We need the strain along [001] under uniaxial stress that brings the mean nearest-neighbour distance of TiN (rock salt) to 2.1178 Å, within 0.0006 Å. Runs are made with PBE in CP2K. Results can be obtained only for 0, +1.2, +2.4 and +3.6 %.

We begin at 0 % and get 2.1261 Å. Run one was made at an extreme setting and came out too high. That leaves settings on one side only. +1.2 % is next, with a result of 2.1221 Å.

By a straight line through the last two results, the target lies at about +2.5 %. Closest setting: +2.4 %. It gives 2.1179 Å. That meets the target of 2.1178 Å within the tolerance. No further runs are needed.

For reference, each run is listed below in sequence.

| strain (%) | mean nearest-neighbour distance (Å) |
|---|---|
| 0 | 2.1261 |
| 1.2 | 2.1221 |
| 2.4 | 2.1179 |